The question here is simple: which biaxial strain in the (001) plane gives Si4SnC5 (Imm2) an in-plane stress of 3.94 GPa, to within 0.40 GPa? We answer it step by step with PBEsol calculations in ABINIT. Only the following settings are available for the runs: -1, -0.5, +0.5 and +1 %.

Our first calculation is at -0.5 %. The result is -1.95 GPa. At the moment the value is too low. It helps to recall that more stretching needs more tensile stress. Following this, we choose +0.5 %, and the result is 1.87 GPa.

The last two runs define a straight line, which crosses the target near +1.04 %. The closest setting on offer is +1 %. It gives 3.68 GPa. That falls within the tolerance, and the search is complete.

For reference, here are all of the runs from this example, in the order we made them.

\begin{tabular}{lr}
\hline
strain (\%) & in-plane stress (GPa) \\
\hline
-0.5 & -1.95 \\
0.5 & 1.87 \\
1 & 3.68 \\
\hline
\end{tabular}